### Searching crystals that contain potassium for a chosen elastic constant C33

We looked among 12 crystals that contain potassium for one whose elastic constant C33 came to 224 GPa, within 8 GPa, calculating one candidate after another with PET-OMAD-S in UPET. Earlier calculations had already given the volume per atom of each candidate, as listed below.

| candidate | volume per atom (Å³) |
|---|---|
| K2W3O9 (P-3m1) | 12.538 |
| KCu4S3 (P4/mmm) | 16.765 |
| KNbO3 (R3m) | 12.869 |
| RbKH2 (P4/mmm) | 24.166 |
| KBrF4 (I4/mcm) | 17.777 |
| CsKMgS2 (P-4m2) | 29.644 |
| KSn2PCl6 (P4/mmm) | 29.690 |
| K2Be2BiAs (P-6m2) | 25.496 |
| KLaS2 (R-3m) | 28.263 |
| KLaTe2 (R-3m) | 37.724 |
| KLaSn2Te6 (P4/mmm) | 36.639 |
| K2IBr (P4/mmm) | 39.339 |

Among crystals that contain potassium, a larger volume per atom had mostly gone together with a lower elastic constant C33 in earlier results. The search made use of this.

1. The search began with KCu4S3, which gave 62 GPa.
2. With the result too low, the next pick was K2W3O9, whose volume per atom was smaller at 12.538 Å³. It gave 336 GPa.
3. Fitting a straight line to the two latest results gave a volume per atom of about 14.266 Å³. The nearest remaining candidate, KNbO3 with 12.869 Å³, yielded 224 GPa.

That was close enough to 224 GPa, so this crystal was the one the search had been looking for. It took three runs.